At which biaxial strain in the (001) plane does the volume per atom of Hf4ZnSn (C2/m) come to 21.698 Å³, within 0.060 Å³? Calculations with revPBE in SIESTA 5.4.2 answer this. Runs are available only at the following settings: -3, -1.5, 0, +1.5 and +3 %.

At 0 %, the starting point, the result is 21.358 Å³. Going to +1.5 % is the natural next step, because the value is too low and stretching a crystal usually gives it more volume. The run at +1.5 % gives 21.725 Å³. This result is close enough to the target of 21.698 Å³, and the search stops after two runs. To hit 21.698 Å³ exactly, interpolation between the runs gives a setting of about +1.39 %.